Identification of a crystal with a given minimum direct gap among crystals that contain lead

It was to be determined which of 9 crystals that contain lead has a minimum direct gap of 1.681 eV within 0.050 eV. Candidates were calculated one after the other using FLEUR at the PW91 level. The calculations were based on structures relaxed in advance with PBE. The table below gives the previously known mean atomic mass of each candidate.

| candidate | structure | mean atomic mass (u) |
|---|---|---|
| CaPbS2 | P4/mmm | 77.85 |
| YPb2BiO6 | Fm-3m | 80.83 |
| Pb5Se3S2 | R-3m | 133.70 |
| CaPbSe2 | P4/mmm | 101.31 |
| CaPbTe2 | P4/mmm | 125.62 |
| PbSe | rock salt | 143.09 |
| HfTiPb2O6 | P4/mmm | 73.68 |
| Pb2TeSe | R-3m | 155.24 |
| Ba2HfPbO6 | P4/mmm | 75.63 |

Among crystals that contain lead, a higher mean atomic mass has mostly been found together with a smaller minimum direct gap in earlier results. The choice of the next candidate is guided by this. The first candidate was CaPbSe2, for which a minimum direct gap of 0.758 eV was obtained. A result below the target was obtained, so HfTiPb2O6 was selected, having a lower mean atomic mass of 73.68 u. The calculation gave 1.705 eV. This crystal is therefore the one that was sought, and the search is ended.